HSE06 calculations in VASP 6.6.1, done one candidate at a time, are used to find which of 12 crystals with the zinc-blende structure has a band gap within 0.20 eV of 6.11 eV.

The mean atomic mass of each candidate is already known and is listed below.

| candidate | mean atomic mass (u) |
|---|---|
| CdS | 72.23 |
| KCl | 37.27 |
| SnTe | 123.16 |
| CdSe | 95.69 |
| LaAs | 106.92 |
| NaI | 74.95 |
| PbS | 119.63 |
| GaSb | 95.74 |
| PbTe | 167.40 |
| InP | 72.90 |
| MgTe | 75.95 |
| RbCl | 60.46 |

The choice is guided by earlier results for crystals with the zinc-blende structure, in which a higher mean atomic mass mostly goes with a smaller band gap.

1. The search begins with GaSb, for which the band gap is 0.86 eV.
2. This is too low, so we move to a crystal with a lower mean atomic mass: RbCl, with 60.46 u. It gives 5.71 eV.
3. Since the result is below the target, the next candidate should have a lower mean atomic mass. We choose KCl (37.27 u), which gives 6.02 eV.

The result is within the tolerance, so this is the crystal we were looking for.